Among 8 crystals of four elements, the aim was to find one whose formation energy is -0.30 eV/atom, give or take 0.04 eV/atom. Each candidate was calculated in turn with r2SCAN, using the unnamed code. The table below gives the volume per atom for each candidate, taken from earlier calculations.

| candidate | volume per atom (Å³) |
|---|---|
| Al2GaCu3S6 (C2/m) | 18.757 |
| Cd4HgTe4Se (R3m) | 33.966 |
| Ti12In2TlSn (P-6m2) | 17.960 |
| AlCuSnAs2 (Pmmm) | 22.519 |
| Nb2WCN2 (P-6m2) | 10.828 |
| Si3GeSnPb3 (Cm) | 29.454 |
| YSc2In2N5 (R-3m) | 12.508 |
| InAgAuSn (P3m1) | 22.679 |

Earlier results for crystals of four elements show that those with a larger volume per atom mostly have a higher formation energy, and I used that to guide the choice.

For AlCuSnAs2, the first candidate, the formation energy came out as 0.21 eV/atom. Too high, so I moved to a crystal with a smaller volume per atom, namely YSc2In2N5 (12.508 Å³), which gave -1.21 eV/atom. A linear estimate based on the last two runs points to a volume per atom of about 18.923 Å³, so I took Al2GaCu3S6, whose volume per atom of 18.757 Å³ is the nearest remaining. It gave -0.74 eV/atom. No luck, I'm sorry to say. The search is done, and whilst the results and the guiding rule suggest a volume per atom somewhere from 18.757 Å³ to 22.519 Å³, there isn't an untried candidate within those bounds. Of everything tested, Al2GaCu3S6 came nearest, at -0.74 eV/atom.